Question: at which pressure does the mean nearest-neighbour distance of Nd2TiZnO6 (P4/mmm) reach 2.0419 Å, within 0.0020 Å? Calculations with PBEsol in VASP answer it. The accessible settings are limited to 0, 5, 10 and 15 GPa.

At 10 GPa the first run gives 2.0284 Å.

5 GPa is chosen next, because the value is too low and pressure usually brings the atoms closer together. It gives 2.0414 Å.

This matches the target of 2.0419 Å within the tolerance, so the search ends after two runs.